Which of the crystals of four elements has the estimated Vickers hardness we want

Calculations with MACE-MPA-0 in MACE 0.3.16, made one candidate at a time, are used to find which of 17 crystals of four elements reaches an estimated Vickers hardness of 3.9 GPa, within 0.2 GPa. Earlier calculations already give the mean nearest-neighbour distance of each candidate, as the table below shows.

| candidate | structure | mean nearest-neighbour distance (Å) |
|---|---|---|
| Al2BSb2As | Cm | 2.31 |
| AlIn2BSb4 | P-4m2 | 2.62 |
| AlGa2In3Sb6 | Cm | 2.74 |
| GaIn5AsN5 | Cm | 2.15 |
| Si3Ge3SnC | Amm2 | 2.19 |
| Ga4In4Sb3As5 | P3m1 | 2.62 |
| Si7Ge7SnC | R3m | 2.28 |
| AlGaPN | R3m | 2.05 |
| AlIn2AsN2 | Imm2 | 2.09 |
| GaIn2AsP2 | P3m1 | 2.50 |
| Ga5SbAs2P2 | R3m | 2.44 |
| AlIn2As2P | Imm2 | 2.49 |
| Si3GeSnC3 | Pmm2 | 1.98 |
| B8Sb4AsP3 | I-4m2 | 2.08 |
| Al2In2AsP3 | Pm | 2.45 |
| InBAsP | I2_12_12_1 | 2.21 |
| AlGaBP3 | Imm2 | 2.21 |

Previous results for crystals of four elements suggest a useful rule: where the mean nearest-neighbour distance is larger, the estimated Vickers hardness is mostly lower. The search makes use of this.

First up is AlIn2As2P: its estimated Vickers hardness comes out at 4.2 GPa. The last result is too high. Going to a larger mean nearest-neighbour distance means GaIn2AsP2, with 2.50 Å, and its result is 4.1 GPa. This is the crystal being sought, so the search ends here.